ThSn3 (Cu3Au type): adjusting biaxial strain in the (001) plane to reach a required volume per atom

The task is to find the biaxial strain in the (001) plane at which ThSn3 (Cu3Au type) has a volume per atom of 25.471 Å³, to within 0.030 Å³. Calculations with PBEsol, run in the unnamed plane-wave code, are used for this. For this question, the available settings are -3, -2, -1 and 0 % only.

Starting at 0 %, the calculation gives 25.745 Å³. So far the value is too high. It is known that stretching a crystal usually gives it more volume. The search therefore moves to -1 %, with the result 25.613 Å³. From a linear estimate based on the last two runs, the target should be reached at roughly -2.1 %. The nearest available setting is -2 %, so the next run is made there. It gives 25.459 Å³. Since this value is within the tolerance, no further run is needed. In total, the search took three runs.

The following table gives the runs in the sequence in which they were carried out.

```
strain (%)	volume per atom (Å³)
0	25.745
-1	25.613
-2	25.459
```